The search covered 11 bismuth-doped crystals, and the aim was a substitution energy of 3.302 eV, within 0.200 eV. The substitution energy was obtained for each candidate in turn with SevenNet-0 in SevenNet.

The table below lists the distance to the site's neighbours of the candidates, taken from earlier calculations.

```
candidate  crystal structure                                                              defect  mean distance to neighbours (Å)
Si2GeSnO8                 Pm                                          Bi-doped, cell of 48 atoms                           2.1520
Si2Ge                  P-3m1  Bi-doped, +1% biaxial strain in the (0001) plane, cell of 24 atoms                           2.6729
CoSbS                 Pmn2_1                                          Bi-doped, cell of 24 atoms                           2.6375
ZnS                 wurtzite                                          Bi-doped, cell of 36 atoms                           2.6015
Ba2TiRuO6             P4/mmm                                          Bi-doped, cell of 40 atoms                           2.2421
Zr3TiTe8                   –                                   Bi-doped, sheet, cell of 36 atoms                           2.9371
NiSi2               fluorite                                          Bi-doped, cell of 48 atoms                           2.8308
Ge2Sn3                  R-3m                                          Bi-doped, cell of 30 atoms                           2.9115
GeSnO4               P-42_1m                                          Bi-doped, cell of 24 atoms                           2.2039
Cd2SnO4                 Pbam                                          Bi-doped, cell of 28 atoms                           2.2254
Si5Ge4C                  R3m                                          Bi-doped, cell of 30 atoms                           2.6997
```

The selection was guided by earlier results for bismuth-doped crystals, in which the substitution energy was mostly lower where the distance to the site's neighbours was larger.

The first candidate was Bi-doped Cd2SnO4, whose substitution energy came out at 2.369 eV. This was too low, so a crystal with a smaller distance to the site's neighbours was taken next: Bi-doped Si2GeSnO8, whose distance to the site's neighbours was 2.1520 Å. It gave 3.399 eV. It was thus the crystal that had been looked for, with a result matching the target of 3.302 eV.